Our question concerns Ti2AlCu (Cmmm): for which pressure is its volume per atom equal to 14.44 Å³, within a tolerance of 0.03 Å³? We answer it by calculation, using VASP 6.6.1 with r2SCAN. It should be kept in mind that runs are possible at 0, 2, 4 and 6 GPa and at no other settings.

Our starting point is 0 GPa, which gives 15.08 Å³. The current value is too high. From physics we expect the following: pressure lowers the volume per atom. Following this, we continue with 2 GPa and obtain 14.85 Å³. The last two runs define a straight line, which crosses the target at approximately 5.6 GPa. At the nearest available setting, 6 GPa, we obtain 14.44 Å³. The result meets the target of 14.44 Å³ within the tolerance, and no further runs are needed.